# The mean nearest-neighbour distance of crystals with the wurtzite structure: a search for a wanted value

Which of these 16 crystals with the wurtzite structure has a mean nearest-neighbour distance of 1.958 Å, within 0.030 Å? To find out, we calculate the mean nearest-neighbour distance candidate by candidate, with MACE-MPA-0+D3(BJ) in MACE. For every candidate the mean atomic mass is known in advance, as listed below.

| candidate | mean atomic mass (u) |
|---|---|
| GaAs | 72.3 |
| ZnO | 40.7 |
| AgCl | 71.7 |
| BeTe | 68.3 |
| BP | 20.9 |
| GaN | 41.9 |
| AgI | 117.4 |
| CuCl | 49.5 |
| BAs | 42.9 |
| BeSe | 44.0 |
| CuI | 95.2 |
| CdTe | 120.0 |
| AuI | 161.9 |
| ZnS | 48.7 |
| ZnTe | 96.5 |
| CdSe | 95.7 |

In earlier results for crystals with the wurtzite structure, crystals whose mean atomic mass is higher mostly have a mean nearest-neighbour distance that is larger. This gives us a reasonable order in which to try the candidates.

1. We begin with AgI, which gives 2.812 Å.
2. We are above the target, and a crystal with a lower mean atomic mass comes next: BP, at 20.9 u. Its result is 1.950 Å.

With this, the target of 1.958 Å is met, and the search among the crystals ends.